This entry records a search for the biaxial strain in the (100) plane that brings the volume per atom of ReWS4 (Cm) to 17.648 Å³, with a tolerance of 0.060 Å³. Each run uses PBE+D3(BJ) in VASP 6.6.1. Results can only be obtained for -1.5, 0, +1.5 and +3 %.

The initial calculation, at 0 %, returns 17.188 Å³. At this stage the result is too low. It is known that stretching a crystal usually gives it more volume, so the search moved to +1.5 %, which gave 17.508 Å³.

The last step went the right way but not far enough, so the next run is at +3 %. It gives 17.822 Å³. The search stops here with no setting inside the tolerance. Between the neighbouring settings +1.5 % and +3 % the result passes 17.648 Å³, and a straight line through the two results reaches it at roughly +2.2 %. The closest actual result is that of +1.5 %, 17.508 Å³.

Below is the full set of runs, listed in the order performed.

| strain (%) | volume per atom (Å³) |
|---|---|
| 0 | 17.188 |
| 1.5 | 17.508 |
| 3 | 17.822 |